Which of 11 crystals that contain vanadium has a maximum zone-centre phonon frequency without LO shift of 416.63 cm⁻¹, within 10.00 cm⁻¹? The maximum zone-centre phonon frequency without LO shift is calculated with PET-OMat-S in UPET, one candidate at a time.

The table below lists the candidates with their mean atomic mass, which is already known.

| candidate | structure | mean atomic mass (u) |
|---|---|---|
| Y3V3Tl2C2 | P-4m2 | 85 |
| TiV3SnC3 | P3m1 | 44 |
| ScVAlAs | Pm | 49 |
| Ca2VAsO6 | I4/m | 30 |
| Ta2VSi6 | C222 | 65 |
| HfV7N8 | P2/m | 40 |
| VRu2N3 | P-6 | 49 |
| VGaSb | P3_112 | 81 |
| Nb2VSi6 | C222 | 45 |
| Ca3VBiO7 | I4mm | 41 |
| NbVO5 | Cc | 32 |

We can be guided by a trend seen before in crystals that contain vanadium: those with a higher mean atomic mass mostly have a lower maximum zone-centre phonon frequency without LO shift.

1. Starting with VRu2N3, we find a maximum zone-centre phonon frequency without LO shift of 622.55 cm⁻¹.
2. Too high. We therefore choose Ta2VSi6, whose mean atomic mass is higher (65 u), and find 420.20 cm⁻¹.

The result fits the target of 416.63 cm⁻¹, so this is the crystal we wanted. In all, the search took two runs.